A screen of crystals that contain zirconium by band gap

Which of 13 crystals that contain zirconium has a band gap of 0.376 eV, within 0.060 eV? The band gap is calculated for one candidate at a time. The calculations use LDA in Quantum ESPRESSO. These calculations used fixed structures. They had been relaxed earlier with PBE+D3(BJ).

For each candidate, the mean atomic mass is known in advance. It is shown below.

```
candidate,structure,mean atomic mass (u)
ZrCl4,P2/c,47
Zr2VSnSe8,P-3m1,82
Zr2BrN2Cl,R3m,54
ZrSnSeS3,P3m1,64
ZrHfSnS6,P3m1,65
ZrHfNbTe6,P3m1,125
ZrHfNbSe6,P3m1,93
ZrHfSe2S2,P-3m1,82
ZrHfNbS6,P3m1,62
ZrVO4,P-3m1,34
ZrHfS4,C2/m,66
ZrSnSe3S,P3m1,80
ZrSeS,P3m1,67
```

Earlier results cover crystals that contain zirconium. In them, the band gap is mostly smaller where the mean atomic mass is higher. This helps decide which candidate to try. The first calculation is for Zr2BrN2Cl. It gives a band gap of 1.539 eV. The value is too high. The next crystal, ZrHfSe2S2, has a higher mean atomic mass: 82 u. It gives 0.000 eV. A linear estimate points to a mean atomic mass of roughly 75 u. Of the remaining crystals, ZrSnSe3S is closest, with 80 u. The calculation gives 0.251 eV. Too low. The next candidate needs a lower mean atomic mass. That is ZrSeS, at 67 u. Its result is 0.318 eV. This crystal meets the target of 0.376 eV. The search is complete.